# On the biaxial strain in the (0001) plane required for a chosen mean nearest-neighbour distance in TiMoTe2S2 (P-6m2)

This search looks for the biaxial strain in the (0001) plane at which the mean nearest-neighbour distance of TiMoTe2S2 (P-6m2) equals 2.5808 Å, with a tolerance of 0.0009 Å. The calculations are done with PBE+D3(BJ) in GPAW. The accessible settings are limited to -1.5, -0.75, 0, +0.75 and +1.5 %.

A first calculation at 0 % yields 2.5767 Å. The value so far is too low. Since stretching a crystal usually moves its atoms apart, the next setting is +0.75 %. It gives 2.5811 Å. The target was 2.5808 Å. This result is within the tolerance, so no further run is needed.